Target: a density of 4.237 g/cm³ for Al3GaSb2As2 (Cmm2), within 0.007 g/cm³. Calculations with PET-OMAD-S in UPET search over biaxial strain in the (001) plane. Only the settings 0, +1.2, +2.4 and +3.6 % are available for runs.

The first run, at 0 %, gives 4.372 g/cm³. It is known that stretching a crystal usually lowers its density. With the current value too high, the next setting is +1.2 %, giving 4.321 g/cm³. The last two runs, joined by a straight line, point to about +3.2 %. +3.6 % is the closest available and gives 4.233 g/cm³. The result lies within tolerance, and the search is complete after three runs.